Which pressure brings the lattice parameter c of ZrNbRu2Si2 (Pm) to 11.027 Å, within 0.006 Å, was established by successive PBEsol calculations with VASP 6.6.1. Calculations are available only at 0, 2, 4, 6 and 8 GPa, so the search is confined to these settings.

The first calculation, at 0 GPa, gives 11.140 Å. It is known that pressure usually shortens the lattice parameters. As the result so far was too high, the search continued with 2 GPa, yielding 11.111 Å. Drawing a straight line through the last two points suggests a setting of about 7.8 GPa. The calculation at 8 GPa, the nearest possible value, gives 11.029 Å. This lies within the tolerance, and the search ended there.